To find which of 10 crystals that contain zirconium has a bulk modulus of 127 GPa within 7 GPa, we run PET-OMat-S calculations in UPET, one candidate at a time. Each candidate's formation energy has been calculated before, and the values are gathered here.

| candidate | structure | formation energy (eV/atom) |
|---|---|---|
| Zr2AgPt | P4/mmm | −0.49 |
| Zr2Ti5C3N4 | R3m | −1.37 |
| ZrGe5Pb4 | I-4 | 0.30 |
| Sc2ZrAs2Se2 | Pmmm | −1.25 |
| Zr3HfSi3Ge | Pm | −0.87 |
| Zr3HfSi6Ge2 | C2 | −0.52 |
| ZrC | rock salt | −0.92 |
| ZrTa2N3 | P-6m2 | −1.07 |
| ZrHfCu2 | Pmma | −0.14 |
| Zr2HfNbSi4 | Pm | −0.82 |

For crystals that contain zirconium, a higher formation energy has mostly gone along with a lower bulk modulus in earlier results. That trend guides which candidate to try. First up is ZrGe5Pb4, which gives 39 GPa. With the result below the target, we try Zr2AgPt, whose formation energy of −0.49 eV/atom is lower. Its result is 127 GPa. This crystal fits the target of 127 GPa, which ends the search.